Using PBE in CP2K, we will search for the pressure at which the lattice parameter a of NiRuSi4 (R-3m) comes to 3.87 Å, allowing a deviation of 0.01 Å. Keep in mind that runs can only be done at the following settings: 0, 3, 6 and 12 GPa.

Our first try is at 0 GPa, and it gives 3.90 Å. So far the value is too high. Since pressure usually shortens the lattice parameters, the next setting should lie on the side this points to, so we try 3 GPa. It gives 3.88 Å. That is within the tolerance of the target, so the search is finished.